The question here is at which share of Ta replaced by V the lattice parameter a of Ta3NbO10 (Amm2) comes within 0.0200 Å of 7.1953 Å. I answered it with PET-OMat-S calculations in UPET. The answer has to come from runs at 0, 33.3, 66.7 and 100 %, as I cannot run at any other setting.

A first calculation at 100 % gives 6.8929 Å. My first run used a setting at one end of the range, and its value came out too low. That leaves only the settings on one side, so I ran 33.3 % next. It gives 7.0953 Å. Taking the last two runs and joining them by a straight line gives about 0 % for the target. Running 0 %, the closest available, gives 7.1987 Å. The result meets the target of 7.1953 Å within the tolerance, so the search ends after three runs.